# Adjustment of biaxial strain in the (001) plane to reach a chosen mean nearest-neighbour distance for Pt2SnPb7 (Cm)

Calculations with PBEsol in VASP serve to establish the biaxial strain in the (001) plane at which Pt2SnPb7 (Cm) attains a mean nearest-neighbour distance of 2.850 Å, within 0.001 Å. The available runs are restricted to the settings -1, -0.5, 0, +0.5 and +1 %.

The first run, at 0 %, gives 2.861 Å.

As the current value is too high and stretching a crystal usually moves its atoms apart, the search moves to −1 %. The result there is 2.851 Å.

This meets the target within the tolerance, and the search is concluded.